Which of 14 crystals of space group R-3c has a band gap of 3.29 eV, within 0.20 eV? The band gap is calculated with SCAN in VASP 6.6.1, one candidate at a time.

Each candidate comes with a known mean atomic mass:

| candidate | mean atomic mass (u) |
|---|---|
| Cs6Br4O | 103.01 |
| Ga2O3 | 37.49 |
| Al2O3 | 20.39 |
| ZnCO3 | 25.08 |
| LaLuO3 | 72.38 |
| MgCO3 | 16.86 |
| ZrHgS3 | 77.60 |
| ZrCdS3 | 59.96 |
| MnCO3 | 22.99 |
| LaAlO3 | 42.78 |
| GaF3 | 31.68 |
| LaScO3 | 46.37 |
| LuScO3 | 53.58 |
| ScBO3 | 20.75 |

Past calculations on crystals of space group R-3c point to a trend. A higher mean atomic mass mostly comes with a smaller band gap. This guides the choice of candidates.

The search opens with ScBO3. Its band gap is 4.85 eV. This is above the target. A candidate with a higher mean atomic mass should help, and LaAlO3 has one, at 42.78 u. Its result is 4.47 eV. That is too high, so the next candidate should have a higher mean atomic mass. The choice is ZrCdS3, whose mean atomic mass is 59.96 u. It gives 1.36 eV. The last two results define a straight line. It reaches the target at a mean atomic mass of roughly 49.30 u. LaScO3, at 46.37 u, is the nearest candidate left, and it gives 4.66 eV. Drawing a straight line through the last two results suggests a mean atomic mass of about 52.01 u. Next is LuScO3, which comes nearest with 53.58 u. It returns 3.47 eV. The result falls within the tolerance. This is the crystal the search set out to find.